At which biaxial strain in the (001) plane does the mean nearest-neighbour distance of LaScTa2O8 (Cm) reach 1.986 Å, within 0.001 Å? Calculations with PBEsol in GPAW answer the question. Calculations are available only at -1, 0, +1 and +2 %.

The calculation at 0 %, the first in the series, gives 1.980 Å. The value found up to this point is too low. Stretching a crystal usually moves its atoms apart, so the search moves to +2 %, where the result is 1.991 Å. A linear estimate from the two latest runs gives about +1.1 %. Running at +1 %, the closest available setting, yields 1.986 Å. The result is within the tolerance, and with that the search is complete after three runs.